The task is to find, among 16 crystals that contain arsenic, a crystal with a band gap of 0.870 eV within 0.050 eV. We calculate one candidate after another with HSE06@PBE, using GPAW. Before these calculations, we relax the crystal structures with PBEsol.

For every candidate, the mean atomic mass is already known. The table shows these values.

```
candidate	structure	mean atomic mass (u)
Al2Ga5InAs8	Pm	69.80
Ga4AsP3	Cm	55.84
Al4GaAs5	Cm	55.23
In7As3P4	Cm	82.31
Al6SbAs3P2	P31m	47.53
Ca2As2O7	C2/m	31.09
Al5As3P2	Imm2	42.16
Al7As2P3N2	Cm	32.83
Ga3SbAsP	Pmm2	72.80
Ag6AsPS8	Pm	63.10
Mg3AsP	Pmm2	35.76
AlGa2AsP2	Imm2	50.55
Al5As4P	Imm2	46.56
AlInAs2	P3m1	72.91
BaCdAsF	P4/nmm	85.92
GaAl3As4	I-42m	56.29
```

For crystals that contain arsenic, earlier results link a higher mean atomic mass to a smaller band gap in most cases, and this guides the choice. The first candidate is Ca2As2O7, and its band gap is 5.418 eV. This is above the target, so we pick a crystal with a higher mean atomic mass next: In7As3P4, with a mean atomic mass of 82.31 u. It gives 0.845 eV. That is close enough to 0.870 eV, and the search ends with this crystal.